The task was to find a crystal with a maximum zone-centre phonon frequency without LO shift of 490.2 cm⁻¹, within 20.0 cm⁻¹, among 13 crystals of two elements. Calculations used PET-OMat-S in UPET, one crystal after another.

Earlier calculations gave the volume per atom of each candidate. The table lists them.

| candidate | structure | volume per atom (Å³) |
|---|---|---|
| TaAg5 | C2/m | 17.68 |
| Al3Pt | P4/mmm | 15.56 |
| LuSi | Cmcm | 20.26 |
| Ni4N | P-43m | 10.70 |
| Co4N | Pm-3m | 10.29 |
| CoSi2 | P4/mmm | 12.70 |
| V2S5 | Cmmm | 22.03 |
| Ta2Nb | P-3m1 | 18.30 |
| Mo8N5 | Cmmm | 11.64 |
| NiAg2 | Immm | 15.32 |
| NaCl | P6_3/mmc | 27.98 |
| Ru2W | P-3m1 | 14.91 |
| FePb2 | rutile | 24.26 |

For crystals of two elements, earlier data linked volume per atom and maximum zone-centre phonon frequency without LO shift. A larger volume per atom mostly came with a lower maximum zone-centre phonon frequency without LO shift. That guided which candidate we tried.

The first candidate was Ta2Nb. Its maximum zone-centre phonon frequency without LO shift came out as 162.4 cm⁻¹.

The result was below the target. We chose Co4N, whose volume per atom was smaller at 10.29 Å³. It gave 626.3 cm⁻¹.

We drew a straight line through the last two results. It reached the target at a volume per atom of about 12.64 Å³. The closest remaining candidate was CoSi2 (12.70 Å³). It gave 502.7 cm⁻¹.

CoSi2 met the target with 502.7 cm⁻¹. We stopped after three runs.